The pressure that brings Bi5Sb3 (R3m) to a chosen volume per atom

The volume per atom of Bi5Sb3 (R3m) should come to 32.785 Å³, within 0.200 Å³. The question is which pressure achieves this, and PBE+rVV10L calculations in VASP settle it. Runs were possible at a fixed set of values, namely 0, 1.5, 3 and 4.5 GPa.

The first run, at 3 GPa, gives 31.901 Å³. So far the value is too low. Physics tells us that pressure lowers the volume per atom. That points the search toward 1.5 GPa. The run there gives 32.877 Å³.

It lies within the tolerance of the target. No further run is needed. Interpolation between the runs suggests that 1.64 GPa would give exactly 32.785 Å³.